Which of 9 crystals that contain titanium has a density of 6.88 g/cm³, within 0.20 g/cm³? The density is calculated with PBEsol in GPAW, one candidate at a time.

For every candidate, the mean atomic mass is known in advance. The values are as follows.

```
candidate         mean atomic mass (u)
TiGeO4 (P-3m1)                   30.75
KTiPBr2 (P-6m2)                  55.55
RbNaTiO3 (C2/c)                  34.05
HfTiSe4 (P-4m2)                  90.37
TiNbAlC (P-6m2)                  44.94
Ti2NbVSi4 (Pmm2)                 43.99
Lu3TiH8 (Pm-3m)                  48.40
TiPdGe (P4/nmm)                  75.64
La4Ti3O12 (R-3)                  46.91
```

The search is guided by earlier results for crystals that contain titanium, in which those with a higher mean atomic mass mostly also have a higher density.

1. Starting with KTiPBr2, the calculation gives 3.33 g/cm³.
2. This is too low, so a crystal with a higher mean atomic mass is next: HfTiSe4, whose mean atomic mass is 90.37 u. It gives 6.88 g/cm³.

This is the crystal sought, since its result meets the target of 6.88 g/cm³.